Target: a uniaxial stress of 1.774 GPa for InAlN2 (P3m1), within 0.200 GPa. Setting varied: strain along [0001] under uniaxial stress. Each run is calculated with CHGNet 0.3.0+D3(BJ) in the chgnet package. Runs are available only at the following settings: -1.5, -0.75, +0.75 and +1.5 %.

The initial run is made at −0.75 % and gives −1.476 GPa. +1.5 % is chosen next because the value is too low and more stretching needs more tensile stress. The calculation returns 2.470 GPa.

The results at −0.75 % and +1.5 % lie on either side of the target. A run at +0.75 %, in between, gives 1.290 GPa. Between +0.75 % and +1.5 % the result passes the target of 1.774 GPa, but both values stay outside the tolerance and no further setting is available. The best result is 1.290 GPa, at +0.75 %. A straight line through the two results reaches the target at about +1.06 %.

The following table records every run in the sequence in which it was carried out.

| strain (%) | uniaxial stress (GPa) |
|---|---|
| −0.75 | −1.476 |
| 1.5 | 2.470 |
| 0.75 | 1.290 |